Target: a density of 5.02 g/cm³ for CoSi2 (fluorite), within 0.01 g/cm³. Variable: biaxial strain in the (001) plane. Method: PBEsol in GPAW. Runs are available only at -2, -1, 0, +1 and +2 %.

First run, at 0 %: 5.06 g/cm³. The result so far is too high, and stretching a crystal usually lowers its density. This points to +2 %, which gives 4.97 g/cm³. A straight line through the last two runs reaches the target at about +0.9 %. The nearest available setting, +1 %, gives 5.02 g/cm³. The result lies within tolerance. Total: three runs.

All runs described above are listed below in the order performed.

| strain (%) | density (g/cm³) |
|---|---|
| 0 | 5.06 |
| 2 | 4.97 |
| 1 | 5.02 |